# Finding the share of Au replaced by Ag at which TiAu (P4/nmm) reaches a target lattice parameter a

At which share of Au replaced by Ag does TiAu (P4/nmm) attain a lattice parameter a of 3.2860 Å within 0.0008 Å? I address this question with MACE-MPA-0 in MACE. The settings available to me were 0, 6.25, 12.5 and 25 %, and I have no results in between.

A first calculation at 0 % results in 3.2894 Å. My first result, obtained at one limit of the settings, exceeded the target. With only one direction left to explore, I ran 12.5 % next and obtained 3.2820 Å. A straight line through the last two runs reaches the target at about 5.7 %. The nearest available setting is 6.25 %, which gives 3.2857 Å. This is close enough to 3.2860 Å to meet the tolerance, and I stopped there.